The task is to find the biaxial strain in the (001) plane at which NbAlCuRu (Pmmm) has a volume per atom of 14.775 Å³, to within 0.020 Å³. The answer is sought through PBEsol calculations in CP2K 2026.2. Runs can be performed only at 0, +0.8, +1.6 and +2.4 %.

The first calculation, at 0 %, yields 14.467 Å³. The value so far is too low. Since stretching a crystal usually gives it more volume, the next setting is +0.8 %, which gives 14.617 Å³. From the last two runs, a linear estimate puts the target at about +1.64 %. At +1.6 %, the nearest setting to this, the result is 14.767 Å³. That result lies within the tolerance, and the search is complete.